### Search over biaxial strain in its plane for a wanted film height of CdSnSeS (single layer)

Calculations with LDA in CP2K 2026.2 determine the biaxial strain in its plane that brings the film height of CdSnSeS (single layer) to 2.790 Å within 0.006 Å. Calculations can be run at -1.6, -0.8, 0, +0.8 and +1.6 % and at no other settings.

The first run, at +0.8 %, gives 2.685 Å. Too low. One run does not show which way to go, so a second run at 0 %: 2.697 Å. Right direction, not far enough. Next -0.8 %: 2.780 Å. Correct direction but too small a step. Run at -1.6 % gives 2.794 Å. The search is complete after four runs, as this result lies within tolerance.